The task is to find the pressure that brings the lattice parameter c of InAuTeS (R3m) to 20.906 Å within 0.060 Å. To this end, calculations were performed with PBE in VASP 6.6.1. Runs are possible at 0, 1.5, 3 and 4.5 GPa and at no other settings.

The initial run was made at 4.5 GPa and produced 20.668 Å. Because pressure usually shortens the lattice parameters, a value that is too low indicates which side of the range to pursue. The run at 1.5 GPa was chosen on that basis and yields 21.259 Å.

A linear estimate from the last two results places the target at about 3.3 GPa. The run was made at 3 GPa, the closest setting available, and yielded 20.932 Å. This value agrees with the target of 20.906 Å within the tolerance, and the search ends here.